# Picking one of the crystals of three elements by its maximum zone-centre phonon frequency without LO shift

Using vdW-DF-C09 in SIESTA, I went through 11 crystals of three elements one at a time to find one with a maximum zone-centre phonon frequency without LO shift of 651 cm⁻¹, allowing 20 cm⁻¹.

The table below gives the known mean atomic mass of each candidate.

```
candidate                   mean atomic mass (u)
Al2CuPt (P-6m2)                            78.15
ScZnGe (P-62m)                             60.99
Pb2Se3S (Fmm2)                            113.90
Sn2Se3S (Fmm2)                             84.40
YZrHf2 (P-6m2)                            134.28
CaSiF6 (Fm-3m)                             22.77
FeNiPd2 (P2/m)                             81.84
GaHgSe2 (R-3m)                            107.06
TlCdCl3 (cubic perovskite)                 84.63
TiBrN (Pmmn)                               47.26
Ba3Al2In2 (Immm)                           99.37
```

In earlier results for crystals of three elements, the maximum zone-centre phonon frequency without LO shift was mostly lower when the mean atomic mass was higher, which I used to pick the next candidate.

First I calculated Sn2Se3S. Its maximum zone-centre phonon frequency without LO shift was 326 cm⁻¹. The result fell short, so the next pick was CaSiF6, which has a lower mean atomic mass (22.77 u). That gave 737 cm⁻¹. Joining the last two results with a straight line gave about 35.67 u for the mean atomic mass needed. I picked TiBrN (47.26 u), the nearest one left, and got 657 cm⁻¹. The result was within the tolerance, so the search among the crystals ended here after three runs.